Here is how I searched the 9 crystals that contain tantalum for one with a bulk modulus of 254.04 GPa, to within 6.00 GPa. Each bulk modulus was calculated separately with PET-MAD-S 1.6 in UPET.

The following table gives the formation energy of all the candidates, as found in earlier calculations.

| candidate | structure | formation energy (eV/atom) |
|---|---|---|
| Ta2Nb3VN6 | P3m1 | −1.345 |
| HfTaW2Mo2 | Imm2 | −0.087 |
| Ti2Ta2Si3Ge | Pm | −0.385 |
| Ta2Nb2Mo2C3 | C2/m | −0.484 |
| ZrTaSi2Ge2 | P2 | −0.412 |
| TaNb3As2P2 | Cm | −0.922 |
| TaNbN2 | C2 | −1.303 |
| TaW2MoN4 | P3m1 | −0.527 |
| TaNb5Bi6 | Cm | 0.238 |

For crystals that contain tantalum, earlier results show the formation energy and bulk modulus mostly move in opposite directions: where the formation energy is higher, the bulk modulus is mostly lower. That guided the choice.

1. To begin with I took ZrTaSi2Ge2, which gave 132.99 GPa.
2. This was too low, which called for a lower formation energy. I chose TaNbN2 at −1.303 eV/atom, and the result was 270.18 GPa.
3. Being too high, the result pointed to a crystal with a higher formation energy. That was TaNb3As2P2, at −0.922 eV/atom, with a result of 164.41 GPa.

After three runs, the search has come up empty. Going by the results so far and the rule we used to pick candidates, the crystal we want should have a formation energy between −1.303 eV/atom and −0.922 eV/atom, but none of the untried candidates falls in that range. The closest we got was TaNbN2's, at 270.18 GPa.